The target is a mean nearest-neighbour distance of 1.964 Å for Mg3B5C (Amm2), with a tolerance of 0.002 Å. The setting varied is biaxial strain in the (010) plane. Each run is a PET-OMAD-S calculation in UPET. The settings that can be computed are -2.4, -1.2, 0, +1.2 and +2.4 %.

First run: 1.941 Å at -1.2 %. So far the result is too low. Since stretching a crystal usually moves its atoms apart, the search moves to +1.2 %. The value there is 1.964 Å. The search ends here, after two runs. The result is within the tolerance.